Using PBEsol in Quantum ESPRESSO 7.5, we searched for the strain along [001] under uniaxial stress at which the mean nearest-neighbour distance of CsBiO3 (cubic perovskite) equalled 2.327 Å within 0.001 Å. Only -2.4, -1.6, -0.8 and 0 % were open to calculation, so the answer had to be chosen from among these values.

At 0 %, the first calculation gave 2.350 Å. The result so far was too high. Since stretching a crystal usually moves its atoms apart, the next run used -0.8 %, which gave 2.342 Å. Drawing a straight line through the last two results, we estimated the target at about -2.30 %. We ran at -2.4 %, the nearest available setting, and obtained 2.327 Å. The result was close enough to 2.327 Å, within the tolerance, and the search stopped here.